The question is which of 9 germanium-doped crystals has a maximum gap near the Fermi level of 3.582 eV, to within 0.100 eV. The maximum gap near the Fermi level is calculated for one candidate at a time with r2SCAN in VASP. Earlier calculations give the following values of distance to the site's neighbours for the candidates.

| candidate | crystal structure | defect | mean distance to neighbours (Å) |
|---|---|---|---|
| GaAl3N4 | Cm | Ge-doped, cell of 32 atoms | 2.00 |
| NbFeSb | half-Heusler | Ge-doped, cell of 24 atoms | 2.52 |
| Al2InN3 | Cm | Ge-doped, cell of 36 atoms | 1.91 |
| In4SbP3 | P-43m | Ge-doped, cell of 32 atoms | 2.62 |
| Mg2Si | antifluorite | Ge-doped, cell of 24 atoms | 2.75 |
| In4AsP3 | I-42m | Ge-doped, cell of 32 atoms | 2.61 |
| In2CdS4 | Ama2 | Ge-doped, cell of 28 atoms | 2.40 |
| BP | zinc blende | Ge-doped, cell of 32 atoms | 2.06 |
| AlN | wurtzite | Ge-doped, cell of 36 atoms | 2.04 |

Earlier results for germanium-doped crystals show that those with a larger distance to the site's neighbours mostly have a smaller maximum gap near the Fermi level, which guides the choice here.

The calculation for Ge-doped In4AsP3, the first candidate, gives 0.414 eV. The value falls short, so we pick Ge-doped GaAl3N4, with a smaller distance to the site's neighbours of 2.00 Å. Result: 3.591 eV. This crystal is the one sought, and the search ends.